## Films with (110) faces: locating a crystal with a chosen ionisation energy

The goal is an ionisation energy of 5.05 eV, within 0.08 eV. We test 11 films with (110) faces one by one, using MS2 in VASP. Structural relaxation was done separately, with PBEsol.

Earlier calculations provide the following values of band gap.

```
candidate,crystal structure,film,band gap (eV)
InCuSe2(110),I-42d,8.2 Å,0.8
AlAs(110),zinc blende,14.1 Å,1.1
Cu5I2Cl3(110),–,"9 Å, I at the surface",1.0
SiS2(110),I-42d,9.5 Å,2.8
BC2N(110),P222_1,5.1 Å,1.8
Cd3Te2Se(110),–,"14 Å, Se at the surface",1.3
CdSe(110),zinc blende,12.9 Å,1.5
GePbSeS(110),Pmn2_1,7.6 Å,0.7
CdGeAs2(110),I-42d,8.4 Å,0.7
BN(110),zinc blende,5.1 Å,3.1
CuCl(110),–,"9 Å, Cl at the surface",1.3
```

For films with (110) faces, band gap and ionisation energy mostly rise together in earlier results. A larger band gap therefore suggests a higher ionisation energy. The first candidate is CdSe(110). Its ionisation energy comes out at 5.84 eV. This is too high, so a crystal with a smaller band gap is next: GePbSeS(110), with 0.7 eV. It gives 4.31 eV. A linear estimate from the last two results points to a band gap near 1.1 eV. The closest remaining candidate is AlAs(110) (1.1 eV). Its result is 5.63 eV. Too high, so a crystal with a smaller band gap is tried: InCuSe2(110), at 0.8 eV, which gives 5.09 eV. This crystal matches the target of 5.05 eV. No further candidates are needed.